The goal is a crystal with an electron affinity of 4.7 eV, within 0.1 eV, from a pool of 13 films with (11-20) faces that contain nitrogen. Calculations with HSE06@PBE, run in GPAW 26.7.0, check the candidates one by one. The atomic positions and cell shapes were taken from PBE relaxations done beforehand. Earlier calculations give the band gap of each candidate, as listed below.

| candidate | crystal structure | film | band gap (eV) |
|---|---|---|---|
| BN(11-20) | wurtzite | 8.9 Å | 5.296 |
| CaCN2(11-20) | R-3m | 5.6 Å | 3.505 |
| Al3B3PN5(11-20) | – | 9 Å, P at the surface | 2.872 |
| Li4IN(11-20) | R-3m | 3.9 Å | 2.392 |
| MgGeN2(11-20) | P3m1 | 9.7 Å | 1.856 |
| B2PN(11-20) | P3m1 | 8.7 Å | 1.711 |
| Al3B3SbN5(11-20) | – | 9 Å, Sb at the surface | 1.903 |
| GaBPN(11-20) | R3m | 9.6 Å | 1.775 |
| LiYNCl(11-20) | R3m | 3.5 Å | 2.807 |
| Al5B5P2N8(11-20) | – | 7 Å, P at the surface | 2.782 |
| AlBN2(11-20) | R3m | 7.2 Å | 3.376 |
| GaInN2(11-20) | R3m | 10.2 Å | 1.405 |
| AlGaInN3(11-20) | P3m1 | 6.6 Å | 2.096 |

Earlier results for films with (11-20) faces that contain nitrogen show that those with a larger band gap mostly have a smaller electron affinity. This guides the choice of the next candidate.

For Al3B3SbN5(11-20), the first candidate, the result is 3.5 eV.

The result is too low. Aiming higher, we pick a candidate with a smaller band gap, namely GaInN2(11-20) with 1.405 eV, and obtain 4.7 eV.

That is close enough to the target to end the search, after two runs, with this crystal.